### Picking from crystals of space group R-3m that contain fluorine the crystal closest to a target maximum zone-centre phonon frequency without LO shift

Target: a maximum zone-centre phonon frequency without LO shift of 427 cm⁻¹, give or take 7 cm⁻¹. Candidates: 8 crystals of space group R-3m that contain fluorine. Method: PBEsol in VASP, one crystal per run.

Here is the mean nearest-neighbour distance of each candidate, known from earlier calculations:

<table>
<tr><th>candidate</th><th>mean nearest-neighbour distance (Å)</th></tr>
<tr><td>CsBiF4</td><td>2.421</td></tr>
<tr><td>KYF4</td><td>2.287</td></tr>
<tr><td>BaGeF6</td><td>1.936</td></tr>
<tr><td>BaSiF6</td><td>1.840</td></tr>
<tr><td>BaSnF6</td><td>2.084</td></tr>
<tr><td>RbNaF2</td><td>2.498</td></tr>
<tr><td>BaPbF6</td><td>2.173</td></tr>
<tr><td>InOF</td><td>2.215</td></tr>
</table>

Among crystals of space group R-3m that contain fluorine, a larger mean nearest-neighbour distance has mostly gone with a lower maximum zone-centre phonon frequency without LO shift in earlier results, so the search uses that.

The first crystal calculated is BaSnF6. Result: 565 cm⁻¹.

The result is above the target, so we move to a larger mean nearest-neighbour distance. KYF4 has 2.287 Å and gives 450 cm⁻¹.

Above target. Next is CsBiF4, with a larger mean nearest-neighbour distance of 2.421 Å. Result: 426 cm⁻¹.

So this is the crystal we were looking for.